Here the target is a volume per atom of 12.602 Å³ for Sr2TiSnO6 (Fm-3m), within 0.040 Å³, and the quantity we vary is the biaxial strain in the (001) plane. Calculations are done with PBEsol in GPAW 26.7.0. Keep in mind that calculations are available only at -2, -1, 0, +1 and +2 %, so the answer has to be one of these settings.

Starting at -1 %, we find 12.412 Å³. So far the result is too low. Recall that stretching a crystal usually gives it more volume. Following that, we try +1 % next and obtain 12.765 Å³. The linear estimate through the last two runs is about +0.1 %. At 0 %, the nearest setting available, the result is 12.586 Å³. This is within the tolerance, so the search stops here.